# Finding a crystal with a wanted minimum direct gap among crystals of four elements

We calculate the minimum direct gap of 10 crystals of four elements with HSE06 in VASP 6.6.1, one candidate at a time, until one comes within 0.1 eV of 1.0 eV.

For reference, the candidates and their volumes per atom from earlier calculations are:

```
candidate	volume per atom (Å³)
Ba2BiSbO6 (R-3)	15.6
Ba2TiSnO6 (Fm-3m)	13.3
Cs2Rb2Br2O (I4/mmm)	41.7
Sr2TaAlO6 (Fm-3m)	11.8
InB4Sb4P (I-4)	18.8
MgBe3Ge4P8 (C2)	18.5
TaNb3Ga4O16 (C2)	10.6
Cu2AgPSe4 (I-42m)	22.1
Ba4BiPS (I4mm)	41.6
RbMg4As2P (P4/mmm)	25.4
```

For crystals of four elements, earlier calculations suggest that as volume per atom rises, minimum direct gap tends to fall. The choice of the next candidate follows this trend. First up is MgBe3Ge4P8. The calculation gives a minimum direct gap of 1.9 eV. The result is above the target. Next is RbMg4As2P, whose volume per atom is larger at 25.4 Å³, and it comes out at 2.0 eV. For RbMg4As2P, the value went the wrong way despite the rule of thumb. The volume per atom does not tell the whole story. We need to come down, so we try Ba4BiPS, whose volume per atom of 41.6 Å³ is larger. The calculation gives 1.1 eV. This crystal meets the target within the tolerance. The search took three runs in total.